A search among crystals of four elements for a given maximum zone-centre phonon frequency without LO shift

Goal: find, among 15 crystals of four elements, a crystal whose maximum zone-centre phonon frequency without LO shift is within 20.00 cm⁻¹ of 263.60 cm⁻¹. The maximum zone-centre phonon frequency without LO shift of each candidate is calculated separately with PET-OMat-S in UPET. The candidates and their mean nearest-neighbour distances, as obtained in earlier calculations, are as follows.

```
candidate   structure  mean nearest-neighbour distance (Å)
Zn3Cd5SeS7       P3m1                                 2.48
Hf2MnZnO6          R3                                 2.06
Li2MnZnO4       P-6m2                                 1.94
LaTi2SbO6          R3                                 2.07
CoNi2RuSi8       P2/m                                 2.34
Zn5Cd2Te6S        R3m                                 2.65
Sr2VPtO6       P4/mmm                                 2.12
Al2B3P2N3          Cm                                 1.72
Co3NiCu3Hg      P-6m2                                 2.51
MgZn4Se4S         R3m                                 2.46
CoNiRuSi6        Imm2                                 2.35
Al4Ga2As5N       P3m1                                 2.33
Mg6Zn2CN       P4/mmm                                 2.34
ZrHfMo4N6          R3                                 2.20
TiSnPb3C3        P3m1                                 2.32
```

Among crystals of four elements, a larger mean nearest-neighbour distance has mostly gone with a lower maximum zone-centre phonon frequency without LO shift in earlier results, and the search uses this as a guide.

The search begins with CoNi2RuSi8, which gives 379.43 cm⁻¹.

The result exceeds the target. Moving to a larger mean nearest-neighbour distance, we take Zn3Cd5SeS7 (2.48 Å), which gives 310.14 cm⁻¹.

Linear estimate from the last two results: a mean nearest-neighbour distance of about 2.57 Å. Nearest remaining candidate: Co3NiCu3Hg (2.51 Å). Result: 255.38 cm⁻¹.

With this result the crystal in question is found, after three runs.